Which of these 12 crystals of space group Pmm2 has a mean nearest-neighbour distance of 2.166 Å, within 0.030 Å? I calculate the mean nearest-neighbour distance one candidate at a time, with MACE-MPA-0 in MACE 0.3.16.

I already have the mean atomic mass for each candidate. It is listed here:

| candidate | mean atomic mass (u) |
|---|---|
| GaAlN2 | 31.2 |
| AlCuSn2O6 | 42.4 |
| MgCd2SnO4 | 54.0 |
| Ba3MgSn4O12 | 55.2 |
| ZrNbSiGe | 71.2 |
| Al3BSb2As2 | 60.6 |
| NbMnNiIr | 99.7 |
| BaSrHfTiO6 | 54.7 |
| Zn3Pt3As2 | 116.4 |
| Ba2LaInCu2O7 | 59.0 |
| AlAg6Sn | 99.1 |
| ZrHf2SiO8 | 50.4 |

Previous results for crystals of space group Pmm2 link mean atomic mass and mean nearest-neighbour distance. Those with a higher mean atomic mass mostly have a larger mean nearest-neighbour distance, and I choose on that basis. Starting with AlCuSn2O6: 2.017 Å. Too low a result was obtained, and the next candidate, MgCd2SnO4, was picked for its higher mean atomic mass of 54.0 u. Its result is 2.096 Å. The last two results, joined by a straight line, point to a mean atomic mass of about 64.3 u. I pick Al3BSb2As2, at 60.6 u, and get 2.441 Å. A straight line through the last two results puts the target at a mean atomic mass of about 55.3 u. Of those left, Ba3MgSn4O12 comes nearest, at 55.2 u. It gives 2.164 Å. This is the crystal I was looking for.